At which biaxial strain in the (001) plane does the minimum direct gap of SiGe (zinc blende) reach 1.696 eV, within 0.020 eV? We answer this with PBEsol calculations in Quantum ESPRESSO. We can only run the calculations at -1.5, -0.75, 0, +0.75 and +1.5 %.

We start at 0 %. The result is 1.635 eV. The value is too low, but the direction is not yet known. A second run at +0.75 % gives 1.475 eV. That moved away from the target. The next run is on the other side, at -0.75 %. It gives 1.696 eV. The result meets the tolerance. We stop here.